Of 16 crystals of three elements, one is sought whose mean nearest-neighbour distance comes to 2.6139 Å, within 0.0400 Å. Each candidate is calculated in turn with SevenNet-l3i5 in SevenNet 0.13.0. Known values of the mean atomic mass for all candidates:

| candidate | structure | mean atomic mass (u) |
|---|---|---|
| AlGaO3 | R-3c | 28.94 |
| PbTiO3 | Amm2 | 60.61 |
| NiPdSi2 | Pmn2_1 | 55.32 |
| TiSiO4 | P2 | 23.32 |
| Sc2ZnSi | P4/mmm | 45.84 |
| VAlO4 | P6_3mc | 23.65 |
| LiAuO2 | C2/c | 58.98 |
| CaAu2Si2 | I4/mmm | 98.04 |
| MgCdS2 | P3m1 | 50.21 |
| Cu2AuSn | F-43m | 110.69 |
| Na6ZnSn2 | C2/m | 48.97 |
| ZrIr3B2 | P6/mmm | 114.92 |
| HfVNi2 | P4/mmm | 86.70 |
| Ni3RuSi8 | P4/mmm | 41.82 |
| NbVO4 | Imm2 | 34.64 |
| ScAl5N6 | R3 | 21.99 |

The search is guided by a trend seen in earlier results for crystals of three elements: where the mean atomic mass is higher, the mean nearest-neighbour distance is mostly larger as well.

The first candidate is VAlO4, with a mean nearest-neighbour distance of 1.7328 Å. This is too low, so the next candidate has a higher mean atomic mass: HfVNi2, at 86.70 u. It gives 2.5876 Å. This crystal meets the target of 2.6139 Å within the tolerance and is the one that was looked for.